We seek the biaxial strain in the (0001) plane at which NbN (WC type) has a volume per atom of 11.200 Å³, to within 0.020 Å³. The volume per atom is calculated with SevenNet-0 using SevenNet 0.13.0. Consider only 0, +0.75, +1.5 and +2.25 %, since runs at any other setting are not possible here.

The first run, at 0 %, gives 11.088 Å³.
With the value too low, the next setting is chosen on the side indicated by the fact that stretching a crystal usually gives it more volume. This is +1.5 %, and the result is 11.334 Å³.
From the last two runs, a linear estimate gives +0.68 %. The run at the nearest setting, +0.75 %, yields 11.210 Å³.
The value is accepted. In total, three runs were made.